## Searching crystals of space group I4/mmm that contain indium for a chosen density of states near the Fermi level

Among 8 crystals of space group I4/mmm that contain indium, we search for one whose density of states near the Fermi level equals 0.46 states/eV per atom to within 0.01 states/eV per atom. Each candidate is calculated in turn with PBEsol in FLEUR. The structures used here had previously been relaxed with PBE.

For every candidate, the mean atomic mass is known in advance and is given in the following table.

| candidate | mean atomic mass (u) |
|---|---|
| MgIn3 | 92.2 |
| In4Ag | 113.4 |
| In2TeS2 | 84.3 |
| In4Ni | 103.6 |
| In4Cu | 104.6 |
| In4Au | 131.2 |
| In | 114.8 |
| InAu2Sb2 | 150.5 |

The choice of candidates is guided by earlier results for crystals of space group I4/mmm that contain indium, in which a higher mean atomic mass usually came with a lower density of states near the Fermi level.

Starting with In4Au, we obtain a density of states near the Fermi level of 0.41 states/eV per atom. Being below the target, this result leads us to In, which has a lower mean atomic mass of 114.8 u. The calculation returns 0.46 states/eV per atom. This crystal is therefore the one being looked for, and the search stops.